**Searching elemental crystals for a specified elastic constant C44**

Which of 12 elemental crystals has an elastic constant C44 of 98.6 GPa, within 6.0 GPa, is determined by calculating the elastic constant C44 of one candidate at a time with MACE-MPA-0 in MACE. The table below lists the mean nearest-neighbour distance of each candidate, taken from earlier calculations.

| candidate | mean nearest-neighbour distance (Å) |
|---|---|
| Al (fcc) | 2.856 |
| Zr (fcc) | 3.207 |
| Ac (fcc) | 3.997 |
| Na (hcp) | 3.720 |
| Sn (fcc) | 3.387 |
| Cu (bcc) | 2.506 |
| Tc (fcc) | 2.749 |
| Sb (fcc) | 3.373 |
| Be (hcp) | 2.195 |
| Te (Pm-3m) | 3.195 |
| Ru (fcc) | 2.708 |
| Cr (bcc) | 2.481 |

For elemental crystals, earlier results indicate that the elastic constant C44 is mostly lower where the mean nearest-neighbour distance is larger. This trend is used to select the next candidate. The first candidate is Al, with a calculated elastic constant C44 of 29.4 GPa. With the value too low, the next choice is Cr, whose mean nearest-neighbour distance of 2.481 Å is smaller. The calculation gives 107.3 GPa. From the last two results, a linear estimate locates the target at a mean nearest-neighbour distance of about 2.523 Å. Cu, at 2.506 Å, is the closest candidate left and gives 94.7 GPa. The value is within the tolerance of the target, so this is the crystal that was looked for, and three runs were needed.